The aim is to find the share of Ge replaced by Sn at which the film height of GeSb2Te2Se2 (single layer) equals 10.991 Å to within 0.020 Å. I use PBE calculations carried out with VASP. I could only run calculations at 0, 33.3, 66.7 and 100 %, so the answer is restricted to these settings.

My first run, at 66.7 %, gives 11.198 Å. Since the result is too high and one run does not indicate the direction, I add a run at 100 %, which gives 11.297 Å. Since the last step went the wrong way, I run at 33.3 % on the other side and find 11.086 Å. A linear estimate from the last two points gives about 3 %. I therefore run at 0 %, the nearest available setting, and get 10.988 Å. This matches the target of 10.991 Å within the tolerance, so I stopped the search after four runs.

For completeness, I list every run in the sequence in which it was carried out.

```
share replaced (%)  height (Å)
66.7                    11.198
100                     11.297
33.3                    11.086
0                       10.988
```